Using SevenNet 0.13.0 with SevenNet-0+D3(BJ), we calculate the bulk modulus of 9 crystals that contain hafnium, one at a time, until one reaches 173 GPa within 6 GPa.

We start from the volume per atom of the candidates, as found in earlier calculations.

```
candidate                  volume per atom (Å³)
MgHf2O5 (Cmcm)                            13.27
Hf3SeS5 (Cm)                              21.80
ZrHfGe2O8 (I-4m2)                         11.87
BaSrHf2O6 (Cmmm)                          14.24
BaHfS3 (cubic perovskite)                 24.48
HfCdO3 (R3c)                              12.87
Hf5SiN8 (F-43m)                           12.20
HfSe2 (CdI2 type)                         24.10
HfPdGe (half-Heusler)                     18.61
```

Earlier results for crystals that contain hafnium show that those with a larger volume per atom mostly have a lower bulk modulus, which guides our choice among them.

We start with BaHfS3, which gives 75 GPa. The result is below the target. Next is HfPdGe, with a smaller volume per atom of 18.61 Å³, giving 142 GPa. The value is too low, and BaSrHf2O6, having a smaller volume per atom of 14.24 Å³, is therefore examined. It gives 168 GPa. The search ends here, since this crystal is the one that matches 173 GPa.